The task is to determine the thickness of a film with (001) faces at which the band gap of CO2 (P4_12_12) reaches 5.935 eV, within 0.020 eV. This is addressed by calculations with r2SCAN in the unnamed code. Calculations are available only at the following settings: 4.2, 7.1, 9.9 and 12.7 Å.

The first run, at 7.1 Å, gives 6.146 eV. With the value too high and only one run available, the correct direction is unknown. A run at 9.9 Å gives 6.265 eV. The result moved away from the target, so the direction is reversed. At 4.2 Å, the value is 5.943 eV. This meets the tolerance, and the search is complete after three runs.

A summary of the runs, arranged in the order in which they were made, is given in the following table.

| thickness (Å) | band gap (eV) |
|---|---|
| 7.1 | 6.146 |
| 9.9 | 6.265 |
| 4.2 | 5.943 |